Using MACE 0.3.16 with MACE-MPA-0+D3(BJ), I went through 9 sheets that contain tungsten one at a time to find one with an energy above the bulk of 0.477 J/m², within 0.002 J/m².

Earlier calculations give the layer spacing of every candidate, listed below.

| candidate | layer spacing (Å) |
|---|---|
| WMo2Se3S3 | 6.3383 |
| WSe2 | 6.6072 |
| WMoSeS3 | 6.2583 |
| W3MoS8 | 6.0533 |
| W4Se3S5 | 6.2248 |
| W4MoS10 | 6.0399 |
| WMo2Se6 | 6.5421 |
| WS2 | 6.0061 |
| WTeSe | 6.6050 |

For sheets that contain tungsten, previous results show the energy above the bulk is mostly higher where the layer spacing is larger. We use this to pick the next candidate. Starting with W4MoS10, the calculated energy above the bulk is 0.496 J/m². That's too high, so next is a crystal with a smaller layer spacing: WS2, at 6.0061 Å. It gives 0.477 J/m². WS2 meets the target of 0.477 J/m² with 0.477 J/m², after two runs.